Target for MnIr3 (P6_3/mmc): an in-plane stress of 6.44 GPa, within 0.90 GPa. I change the biaxial strain in the (001) plane and calculate each setting with PET-OMat-S in UPET. Runs are possible at -2, -1, +1 and +2 % and at no other setting.

At -2 % the result is -11.47 GPa.

The current value is too low, and more stretching needs more tensile stress. That points me to +1 %, which came out at 2.85 GPa.

Drawing a straight line through the last two points puts the target near +1.8 %. At +2 %, the nearest available, the result is 6.13 GPa.

Good enough: the result is within tolerance, and I made three runs in total.